The search covers 10 crystals that contain rubidium for a formation energy of −1.2383 eV/atom, within 0.0900 eV/atom. Each candidate is run separately with PET-MAD-S 1.6+D3(BJ) in UPET. From earlier calculations, the candidates have the following volumes per atom:

| candidate | structure | volume per atom (Å³) |
|---|---|---|
| Rb4TiPtF12 | P-3m1 | 15.7 |
| CsRb2ScF6 | I4/m | 20.0 |
| Rb8SeS3 | Pm-3m | 39.0 |
| Rb2SnCl6 | Fm-3m | 28.1 |
| CsRbTiF6 | P3m1 | 16.9 |
| Rb3NaH4 | Pm-3m | 23.4 |
| CsRbSnF6 | P3m1 | 17.7 |
| Rb2TaNbS6 | Fm-3m | 22.9 |
| RbYF4 | R-3m | 16.7 |
| Rb2CdCl2F2 | P4/mmm | 26.7 |

The choice is guided by earlier results for crystals that contain rubidium: a larger volume per atom has mostly come with a higher formation energy. First candidate: Rb3NaH4, with a formation energy of −0.2081 eV/atom. The result is too high. Next comes CsRbSnF6, whose volume per atom is smaller (17.7 Å³). It gives −3.0522 eV/atom. The linear estimate from the last two results is a volume per atom of about 21.3 Å³. The closest remaining candidate is CsRb2ScF6, at 20.0 Å³: −3.5796 eV/atom. CsRb2ScF6 breaks the rule of thumb and moves away from the target. Since volume per atom is not all that counts, the search goes on. To go up, the next choice is Rb2TaNbS6, whose volume per atom of 22.9 Å³ is larger. It gives −1.2912 eV/atom. The result meets the target of −1.2383 eV/atom, which ends the search with this crystal.